We look for the thickness of a film with (110) faces at which ZnCu (CsCl type) has a work function of 4.781 eV. A deviation of up to 0.007 eV is accepted. The calculations use PBEsol in Quantum ESPRESSO. Calculations are available only at 6.2, 8.2, 10.3 and 12.4 Å.

We begin with a run at 8.2 Å. This gives 4.734 eV. This is too low. With one run, the right direction is unknown. The second run uses 12.4 Å. Its result is 4.817 eV. The target falls between the runs at 8.2 Å and 12.4 Å. A run at 10.3 Å, which lies in between, gives 4.782 eV. This value is close enough to 4.781 eV. The search ends after three runs.